**WMo (Cmmm): steering its volume per atom with the biaxial strain in the (001) plane**

At which biaxial strain in the (001) plane does the volume per atom of WMo (Cmmm) reach 15.65 Å³, to within 0.03 Å³? Calculations with LDA in SIESTA 5.4.2 answer the question. The available runs cover -2, -1, 0, +1 and +2 % and nothing in between.

A first run at 0 % returns 15.33 Å³. So far the result is too low, and stretching a crystal usually gives it more volume. That points the search toward +1 %, where the value becomes 15.48 Å³. Drawing a straight line through the last two points puts the target near +2.1 %. The closest setting we can use is +2 %, and it yields 15.65 Å³. The value meets the target of 15.65 Å³ within the tolerance. The search is complete after three runs.